At which thickness of a film with (11-20) faces does the mean nearest-neighbour distance of CoCu (R-3m) reach 2.393 Å, to within 0.001 Å? We answer this with PET-OMat-S calculations in UPET. We can run the calculations at 4.9, 6.2, 7.4 and 8.6 Å, and at no other settings.

We start at 6.2 Å and obtain 2.395 Å. The value is above the target. Since one run gives no direction, we try 7.4 Å next, which gives 2.399 Å. The result moved further from the target. Going the other way, to 4.9 Å, gives 2.392 Å. That is close enough to the target of 2.393 Å, and the search stops.